## BaZrGe2 (Pmn2_1): finding the strain along [010] under uniaxial stress that gives the wanted density

The task: find the strain along [010] under uniaxial stress at which BaZrGe2 (Pmn2_1) has a density of 6.379 g/cm³, within 0.005 g/cm³. We use PBEsol in CP2K for each run. Only a fixed set of settings can be run: -2, -1, 0, +1 and +2 %.

First run: at +1 %, we get 6.403 g/cm³. With the value too high, we look to what we know: stretching a crystal usually lowers its density. This points to +2 %, which gives 6.377 g/cm³.

Good, that is within the tolerance. No more runs are needed. Between the runs, interpolation gives about +1.92 % for exactly 6.379 g/cm³.